Looking through crystals that contain antimony for a given maximum zone-centre phonon frequency without LO shift

The task here is to find, among 8 crystals that contain antimony, a crystal whose maximum zone-centre phonon frequency without LO shift is 207.8 cm⁻¹ within 8.0 cm⁻¹. Each candidate is calculated in turn with PW91 in GPAW. As a guide, the following table lists the known mean atomic mass of each candidate.

```
candidate	structure	mean atomic mass (u)
GaInSb2	P3m1	107.0
GaSb	zinc blende	95.7
LuPtSb	half-Heusler	163.9
AlGaSbP	Pmm2	62.4
GaInSb2	P-4m2	107.0
YPtSb	half-Heusler	135.2
GaSb	wurtzite	95.7
Al4SbAs3	P-43m	56.8
```

Among crystals that contain antimony, a higher mean atomic mass mostly goes with a lower maximum zone-centre phonon frequency without LO shift, as earlier results show. This tells us which candidates to try first.

1. Starting with LuPtSb, we obtain a maximum zone-centre phonon frequency without LO shift of 138.9 cm⁻¹.
2. We are below the target, so a crystal with a lower mean atomic mass comes next. For YPtSb, with 135.2 u, the value is 174.2 cm⁻¹.
3. This is too low, so the next candidate should have a lower mean atomic mass. We take GaInSb2 (P3m1), with a mean atomic mass of 107.0 u, and obtain 197.4 cm⁻¹.
4. To raise the value, the next candidate is GaSb (zinc blende), with a lower mean atomic mass, namely 95.7 u. Its result is 212.3 cm⁻¹.

Since the result falls within the tolerance, the search ends with this crystal.